**Screening crystals of space group P31m that contain tellurium by bulk modulus**

The task is to find which of 10 crystals of space group P31m that contain tellurium has a bulk modulus of 55.7 GPa, within 0.7 GPa. The bulk modulus is calculated for one candidate at a time with PBEsol in the unnamed plane-wave code. The following table gives the mean nearest-neighbour distance for each candidate, as obtained in earlier calculations.

| candidate | mean nearest-neighbour distance (Å) |
|---|---|
| Mg2ZnCd3Te6 | 2.731 |
| Cd6Te3SeS2 | 2.614 |
| Zn6Te3SeS2 | 2.418 |
| Li2Al3AgTe6 | 2.742 |
| Zn6Te3Se2S | 2.438 |
| Zn5CdTe6 | 2.639 |
| Mg3Zn2CdTe6 | 2.695 |
| Cd6Te3Se2S | 2.633 |
| Be5CdTe6 | 2.453 |
| Hg6Te3SeS2 | 2.631 |

In earlier results for crystals of space group P31m that contain tellurium, the bulk modulus has mostly been lower where the mean nearest-neighbour distance is larger, so the mean nearest-neighbour distance serves as a guide for picking candidates.

The search begins with Cd6Te3SeS2, whose bulk modulus is 47.3 GPa.

Too low, so we choose a smaller mean nearest-neighbour distance. The next candidate is Zn6Te3Se2S (2.438 Å), which gives 57.2 GPa.

Fitting a straight line to the last two results places the target at a mean nearest-neighbour distance of about 2.465 Å. Be5CdTe6, at 2.453 Å, is the closest of those left, and its result is 56.2 GPa.

This is the crystal the search was looking for.